Screening of crystals that contain lithium for a target maximum zone-centre phonon frequency without LO shift

This record covers a search among 14 crystals that contain lithium for a maximum zone-centre phonon frequency without LO shift of 3540 cm⁻¹ within 30 cm⁻¹. The maximum zone-centre phonon frequency without LO shift of each candidate was calculated individually, using r2SCAN in the unnamed plane-wave code.

Values of volume per atom for all candidates, taken from previous calculations, were as follows.

| candidate | volume per atom (Å³) |
|---|---|
| LiBiTe2 (R-3m) | 29.925 |
| LiLaO2 (P6_3/mmc) | 17.866 |
| LiTaO3 (R-3) | 11.172 |
| LiPt5 (P6/mmm) | 17.509 |
| LiAl2AgTe4 (I-4) | 30.392 |
| LiH2ClO (Cmcm) | 11.063 |
| Li2Te (antifluorite) | 23.025 |
| LiPbN (P4_2/mmc) | 16.889 |
| LiAg3 (Cu3Au type) | 16.528 |
| LiBr (rock salt) | 20.576 |
| Li3Cu (Cu3Au type) | 15.122 |
| LiAuGe (P6_3/mmc) | 16.610 |
| LiGaSnS4 (I-4) | 23.451 |
| Li2HCl (R-3m) | 13.153 |

Among crystals that contain lithium, earlier data showed volume per atom and maximum zone-centre phonon frequency without LO shift mostly moving in opposite directions: a larger volume per atom usually meant a lower maximum zone-centre phonon frequency without LO shift. Candidates were picked accordingly.

1. The search started with Li3Cu, which gave 429 cm⁻¹.
2. Too low. The next candidate, LiTaO3, had a smaller volume per atom (11.172 Å³) and gave 793 cm⁻¹.
3. The value was below the target. LiH2ClO followed, with a smaller volume per atom of 11.063 Å³, and yielded 3521 cm⁻¹.

The requirement was met, and no further crystals were examined.